The density of crystals of three elements and selection of a candidate with the target value

The aim was to find which of 14 crystals of three elements has a density of 2.577 g/cm³ to within 0.200 g/cm³. Candidates were calculated one after another with SevenNet 0.13.0 at the SevenNet-0 level.

The following table gives the known mean atomic mass for each candidate.

| candidate | mean atomic mass (u) |
|---|---|
| Ba3Ta2O8 (R-3m) | 69.4 |
| CeGeO4 (I4_1/a) | 46.1 |
| NbWSi4 (Cmmm) | 64.8 |
| Zn6SeS5 (P3m1) | 52.6 |
| CaB2C2 (I4/mcm) | 17.1 |
| MgGaCd (I-4m2) | 68.8 |
| TaCu2Rh (P4/mmm) | 102.7 |
| MgSiSb2 (I-42d) | 74.0 |
| SrVBi2 (I4/mmm) | 139.1 |
| HfSi3O8 (P-4m2) | 32.6 |
| Si3GeO8 (Pmmm) | 23.7 |
| Mg5CdO6 (C2/m) | 27.5 |
| CaTa2O6 (Fm-3m) | 55.3 |
| FeNiB2 (Pmn2_1) | 34.0 |

The choice of the next candidate was based on earlier results for crystals of three elements, according to which a higher mean atomic mass is mostly accompanied by a higher density. Initially, TaCu2Rh was calculated, and its density was found to be 12.161 g/cm³. The value being above the target, the next candidate was CaB2C2, which has a lower mean atomic mass (17.1 u). It gave 2.660 g/cm³. This crystal is therefore the one that was sought, and the search was ended.